## Finding a crystal with a chosen density among crystals of four elements

Question: which of 15 crystals of four elements has a density of 7.501 g/cm³, within 0.100 g/cm³? The density is calculated one candidate at a time with SevenNet-0 in SevenNet.

The table lists the mean atomic mass, known beforehand, for each candidate.

| candidate | structure | mean atomic mass (u) |
|---|---|---|
| KInCu2O4 | Amm2 | 43.1 |
| BaSnSO2 | P4/mmm | 64.0 |
| Ti2TaVO8 | P1 | 38.0 |
| CaMgSnO4 | I4mm | 35.3 |
| HfZn2GeO6 | R3 | 47.8 |
| Mg2CuGeO4 | Cm | 31.1 |
| SnPbSeO2 | I4mm | 87.4 |
| LaGdAs2O8 | I-4m2 | 47.8 |
| La4SnPb3O4 | I4mm | 113.3 |
| Cs2LaTa2O8 | P4/mmm | 68.8 |
| MgZn2CdO4 | P1 | 41.4 |
| Na2Li2SeO | R3m | 25.8 |
| TaNb5C3N3 | P-62m | 60.3 |
| ZrHfSnS6 | P3m1 | 64.5 |
| Ti2PdRuGe4 | Pm | 74.2 |

In earlier results for crystals of four elements, mean atomic mass and density mostly rise together: a higher mean atomic mass goes with a higher density. The next candidate is chosen on that basis.

Run 1, LaGdAs2O8: 5.390 g/cm³. Below target. Next is Ti2PdRuGe4, with a higher mean atomic mass of 74.2 u: 7.600 g/cm³. This crystal meets the target within the tolerance. The search stops here.